# Search over biaxial strain in the (0001) plane for a set strain normal to the plane of GaInAsP (R3m)

Goal for GaInAsP (R3m): find the biaxial strain in the (0001) plane that gives a strain normal to the plane of 0.57 %, to within 0.10 %. Runs are done in UPET 0.3.1 at the PET-MAD-S 1.6 level. The available settings are -2.4, -1.2, +1.2 and +2.4 %, and no others can be run.

First run at +1.2 %: -0.61 %.

Current value too low. As a crystal that is stretched in a plane usually gets thinner across it, -1.2 % is the setting to try now. It gives 0.64 %.

Target reached, and the search ends after two runs.